Goal: a density of 9.768 g/cm³, with a tolerance of 0.100 g/cm³. Candidates: 11 crystals of space group Pm. Method: PBEsol in VASP, one crystal per run.

The mean atomic mass is already known for every candidate:

```
candidate   mean atomic mass (u)
TiNbWMoO8                   45.7
CuAg2Sn                     99.5
Al2GaInSe6                  71.2
Ti2WSiO8                    36.3
AlGaIn6As8                  86.6
Ca2TeSeO6                   38.3
ScAl3Ga4N8                  32.3
Hf3Ge3N8                    61.8
Ti2CoCu                     54.6
ZrSi4GeN8                   27.7
Si3CN4                      19.0
```

Among crystals of space group Pm, those with a higher mean atomic mass mostly have a higher density, according to earlier results. The choice follows that.

1. Starting with ZrSi4GeN8 gives 3.894 g/cm³.
2. To bring the value up, the next candidate has a higher mean atomic mass: CuAg2Sn (99.5 u). It returns 9.834 g/cm³.

That matches 9.768 g/cm³ within the tolerance, so this is the crystal.